**The strain along [110] under uniaxial stress at which TiN (rock salt) reaches a set volume per atom**

The task is to find the strain along [110] under uniaxial stress at which the volume per atom of TiN (rock salt) reaches 9.340 Å³, within 0.006 Å³. Calculations with PBEsol in VASP answer this. Calculations are available only at -0.75, 0, +0.75 and +1.5 %.

Run 1 is at 0 % and gives 9.302 Å³. A result that is too low calls for a change of setting. The change is chosen because stretching a crystal usually gives it more volume. +1.5 % is taken next. It yields 9.377 Å³. By a straight line through the last two results, the target lies at about +0.76 %. Of the available settings, +0.75 % is nearest. It yields 9.340 Å³. This is within the tolerance. The search ends here.

All runs are collected in the following table. They appear in the order in which they were carried out.

| strain (%) | volume per atom (Å³) |
|---|---|
| 0 | 9.302 |
| 1.5 | 9.377 |
| 0.75 | 9.340 |